## Which of the crystals that contain selenium has the wanted band gap

Which of 14 crystals that contain selenium reaches a band gap of 2.13 eV, within 0.03 eV? GLLB-SC calculations in GPAW 26.7.0 test one candidate at a time. The structures were relaxed beforehand with r2SCAN+rVV10, a different method.

Each candidate's mean atomic mass is known beforehand and listed below.

```
candidate         mean atomic mass (u)
W2Te2SeS (P3m1)                  122.3
Ga2SeS (P-6m2)                    62.6
Sn4Se3S (Pm)                      93.0
Mo4Te5Se3 (Cm)                   104.9
W2TeSe3 (P3m1)                   122.0
Ge7SnSe8 (Cm)                     78.7
GeSnSeS (Pm)                      75.6
Sn2TeSe (P2_1/m)                 111.0
HfSn2Se3S3 (Cm)                   83.2
SnSe (Pnma)                       98.8
ZrSn2Se3S3 (Cm)                   73.5
WMo3Se8 (Pmm2)                    92.0
Pb2TeSe (Pmn2_1)                 155.2
Ge2SeS (P2_1/c)                   64.1
```

The choice is guided by earlier results for crystals that contain selenium: a higher mean atomic mass has mostly come with a smaller band gap. The first candidate, W2Te2SeS, gives 1.06 eV. The result is too low. Next comes Ga2SeS, whose mean atomic mass is lower (62.6 u). It gives 2.14 eV. The result meets the target of 2.13 eV, which ends the search with this crystal.